## Determination of the biaxial strain in the (110) plane that yields a target density in AlGaCo2 (P4/mmm)

Using VASP 6.6.1 at the RPBE level, we search for the biaxial strain in the (110) plane at which the density of AlGaCo2 (P4/mmm) equals 7.287 g/cm³ within 0.010 g/cm³. The set of settings at which runs were possible comprises -1, 0, +1 and +2 % and no others.

An initial calculation at -1 % yields 7.482 g/cm³. The current value is too high. As stretching a crystal usually lowers its density, the appropriate next setting is 0 %, for which the calculation returned 7.381 g/cm³. A straight line through the last two runs reaches the target at approximately +0.9 %. The nearest available setting, +1 %, gives 7.282 g/cm³. This value lies within the tolerance, and the search therefore ends after three runs.